We want the strain along [1-100] under uniaxial stress at which the maximum zone-centre phonon frequency without LO shift of Si2GeSn (P3m1) comes to 437.0 cm⁻¹, give or take 0.7 cm⁻¹. Calculations with PET-OMAD-S in UPET should tell us. The settings available for runs are -2.25, -1.5, -0.75 and 0 %, and only those.

Starting point: -1.5 %, which gives 442.5 cm⁻¹. That is too high, and one run does not show which way to move, so the second run goes at -0.75 %. It gives 438.6 cm⁻¹. The step helped but did not reach the target, so the next run goes further, to 0 %. It comes out at 435.2 cm⁻¹. The search ends without a match. -0.75 % and 0 % are neighbouring settings whose results bracket 437.0 cm⁻¹, yet both miss the tolerance. Best available: -0.75 %, with 438.6 cm⁻¹. Interpolating linearly between them gives about -0.40 %.